Which strain along [001] under uniaxial stress yields a uniaxial stress of -0.80 GPa (within 0.10 GPa) for Si2GeO6 (C2)? We answer with PBEsol calculations in VASP. Runs are possible at -1.6, -0.8, +0.8 and +1.6 %, and at no other setting.

At +0.8 %, the first calculation yields 0.70 GPa. We know that more stretching needs more tensile stress. With the current value too high, this points to -0.8 %, which yields -0.75 GPa. This matches the target -0.80 GPa within the tolerance, so no further run is needed. The search uses two runs.